The aim here is to find the biaxial strain in the (001) plane at which the mean nearest-neighbour distance of ZnS (zinc blende) reaches 2.3348 Å, within 0.0007 Å. This is done with calculations using PBEsol in VASP. It should be kept in mind that runs are possible only at 0, +0.8, +1.6 and +2.4 %.

The first run, at 0 %, gives 2.3204 Å.

Because stretching a crystal usually moves its atoms apart, and the value at this point is too low, it makes sense to move to +1.6 %. This run gave 2.3303 Å.

Following a straight line through the last two points, the target should be reached at about +2.33 %. At +2.4 %, the closest setting available, the result is 2.3352 Å.

The result is within the tolerance, so the search is complete after three runs.